Which of 10 crystals that contain tin has a formation energy of −0.59 eV/atom, within 0.10 eV/atom? The formation energy is calculated with PBE in CP2K, one candidate at a time.

From previous calculations, the volume per atom of each candidate is as follows.

```
candidate           volume per atom (Å³)
SnPbTeSe (Cm)                       31.8
WSnO5 (Amm2)                        14.5
Si4GeSn3 (Pm)                       26.6
TiSnO4 (P-4m2)                      11.1
SnPb6Se7 (R-3)                      29.7
Si3Ge3Sn2 (Cm)                      25.5
Si3Sn2O10 (Imm2)                    26.5
Sr2ZrSnO6 (P4/mmm)                  14.4
K2Sn2O3 (R-3m)                      23.0
Zr2HfSnO8 (P-1)                     13.0
```

Guide for the search: among crystals that contain tin, the volume per atom and the formation energy have mostly risen together in earlier results, a larger volume per atom going with a higher formation energy. Began with Si3Sn2O10 and got −2.04 eV/atom. Going to a larger volume per atom because the value is too low: SnPbTeSe, volume per atom 31.8 Å³, result −0.42 eV/atom. A straight line through the last two results puts the target at a volume per atom of about 31.2 Å³. Nearest of those left is SnPb6Se7, at 29.7 Å³, and it gives −0.55 eV/atom. Match found: this is the crystal that was looked for. Search closed.